At which biaxial strain in the (001) plane does Lu2Ti2O7 (Fd-3m) attain a band gap of 2.412 eV, to within 0.008 eV? This was determined from PBE calculations performed with SIESTA 5.4.2. Calculations are available only at the following settings: -3, -2, -1 and 0 %.

At 0 %, the calculation gives 2.570 eV. A value above the target at the limiting setting restricted the search to the settings on the opposite side. Accordingly, −1 % was chosen for the second run, and it gave 2.558 eV.

Since the last step was in the correct direction but insufficient, we continued to −3 %, which gives 2.416 eV. The search concludes at −3 %, whose value of 2.416 eV meets the target.

For reference, all calculations are collected below in the sequence in which they were carried out.

```
strain (%)  band gap (eV)
0                   2.570
−1                  2.558
−3                  2.416
```